# Tuning the band gap of SiO2 (C222_1) by strain along [001] under uniaxial stress

This section determines the strain along [001] under uniaxial stress for which the band gap of SiO2 (C222_1) is 6.320 eV within 0.009 eV. All runs use r2SCAN in GPAW 26.7.0. Runs are available at 0, +1, +2 and +3 % and at no intermediate or further settings.

At 0 %, the first calculation gives 6.376 eV. With the first run at the edge of the range giving too high a value, the search could only move in one direction. +2 % was therefore used next and gave 6.298 eV. Drawing a straight line through the last two points puts the target near +1.4 %. The run at +1 %, the nearest available setting, gives 6.341 eV. No available setting meets the target. The neighbouring settings +1 % and +2 % give results on either side of 6.320 eV, both outside the tolerance. +1 % comes closest with 6.341 eV, and linear interpolation places the target at about +1.5 %.

The table below records each of the runs described above in the sequence in which they were carried out.

| strain (%) | band gap (eV) |
|---|---|
| 0 | 6.376 |
| 2 | 6.298 |
| 1 | 6.341 |